Calculations with LDA in CP2K 2026.2 are made one candidate at a time, to find which of 16 crystals of space group C2 has a mean nearest-neighbour distance of 2.314 Å, within 0.040 Å.

Known values of mean atomic mass for all candidates are collected below.

| candidate | mean atomic mass (u) |
|---|---|
| Al3Hg5 | 135.5 |
| Cd2Ge2AsP3 | 67.2 |
| Ga4N3F3 | 37.8 |
| In5As3N2 | 82.7 |
| Al4N3F3 | 20.7 |
| Si2CO6 | 18.2 |
| Sc4N3F3 | 27.9 |
| Sc2GaInN4 | 41.3 |
| Al2Ga2GeSb2Te | 79.6 |
| Ga2Ag2SeS3 | 66.3 |
| SiGe2Sn3N8 | 45.8 |
| ScInGe2O7 | 37.9 |
| Ga2CuAgTe2Se2 | 90.5 |
| GaAg2BSe2S2 | 64.8 |
| Al3Ag5 | 77.5 |
| In4N3F3 | 55.8 |

For crystals of space group C2, earlier calculations suggest that the mean nearest-neighbour distance is mostly larger when the mean atomic mass is higher. The choice of candidates follows that trend. To begin, Al3Hg5 is calculated. Its mean nearest-neighbour distance is 2.733 Å. Since the value is above the target, Ga2CuAgTe2Se2 follows, its mean atomic mass of 90.5 u being lower. It returns 2.470 Å. The last two points suggest, along a straight line, a mean atomic mass near 63.8 u. Among those left, GaAg2BSe2S2 is closest at 64.8 u, and its result is 2.144 Å. By a linear estimate from the last two results, the target lies near a mean atomic mass of 78.2 u. The closest remaining candidate is Al3Ag5, at 77.5 u, which yields 2.726 Å. Joining the last two results with a straight line points to a mean atomic mass of roughly 68.5 u. That makes Cd2Ge2AsP3, with 67.2 u, the next choice. It returns 2.377 Å. A straight line through the last two results puts the target at a mean atomic mass of about 65.3 u. Of the candidates left, Ga2Ag2SeS3 comes nearest (66.3 u), and it gives 2.341 Å. That matches the target of 2.314 Å, so this crystal is the one sought.